Aim: find the biaxial strain in the (001) plane at which Ta3Ru5W2 (P2/m) has a strain normal to the plane of 1.9 % (tolerance 0.2 %). Method: MACE-MPA-0, run in MACE. Only -2, -1, +1 and +2 % can be run, and nothing else is available.

At +1 % the result is -0.9 %. As the value is too low and a crystal that is stretched in a plane usually gets thinner across it, the search moves to -2 %. This gives 2.0 %. This is close enough to 1.9 %, so the search ends here, after two runs.